The aim is to find the pressure at which the Poisson's ratio of CaS (rock salt) reaches 0.2296, to within 0.0010. This is determined from calculations with PBEsol in Quantum ESPRESSO 7.5. Results can only be obtained for 0, 1, 2 and 4 GPa.

The search begins at 0 GPa, which gives 0.2222. With the first result too low at an end of the range, only one side of the settings was left to try. Setting 2 GPa came next and yielded 0.2354. A straight line through the last two runs reaches the target at about 1.1 GPa. The nearest available setting is 1 GPa, which gives 0.2291. The result is within the tolerance, and no further runs are needed.